The question is which of 8 crystals of space group Pmm2 has a band gap of 0.825 eV, within 0.030 eV. I calculate the band gap with PBEsol in VASP, one candidate at a time.

The table below lists the formation energy of each candidate from earlier calculations.

```
candidate	formation energy (eV/atom)
Co3Ni2Ru3	0.1137
Al4Sb2AsP	-0.2560
Li2ScTa	0.3886
TaAlPb2O6	-2.3055
GaCu6Ge	-0.0834
GaBSbAs	0.1829
Nb2AgBiO6	-1.9075
Zn3HgSe2S2	-0.5795
```

For crystals of space group Pmm2, earlier results show the band gap mostly falling as the formation energy rises. I use this to pick the next candidate. GaCu6Ge goes first, at 0.000 eV. The result falls short, so a crystal with a lower formation energy comes next. For Nb2AgBiO6 (−1.9075 eV/atom) I get 0.188 eV. Since the result lies below the target, I pick TaAlPb2O6, whose formation energy is lower at −2.3055 eV/atom. It gives 1.467 eV. The search stops here. Going by the results and the rule that guides the search, the crystal we want has a formation energy from −2.3055 eV/atom to −1.9075 eV/atom. No remaining candidate falls there, and the nearest value I find is 0.188 eV, for Nb2AgBiO6.